# Finding the pressure that gives AlNi3 (Fm-3m) a chosen lattice parameter a

At which pressure does the lattice parameter a of AlNi3 (Fm-3m) reach 5.513 Å, within 0.004 Å? Calculations with LDA in Quantum ESPRESSO 7.5 answer this. Calculations are available only at the following settings: 0, 3, 6 and 12 GPa.

The first run, at 0 GPa, gives 5.537 Å. It helps here to recall that pressure usually shortens the lattice parameters. The value obtained so far is too high, so the next run uses 6 GPa, on the side this indicates, and yields 5.491 Å.

Drawing a straight line through the last two results, we expect the target at about 3.1 GPa. The closest setting we can use is 3 GPa. It gives 5.514 Å. This is close enough to the target, and no further run is needed.

The table below lists every run described above, in the order in which it was made.

```
pressure (GPa)  a (Å)
0               5.537
6               5.491
3               5.514
```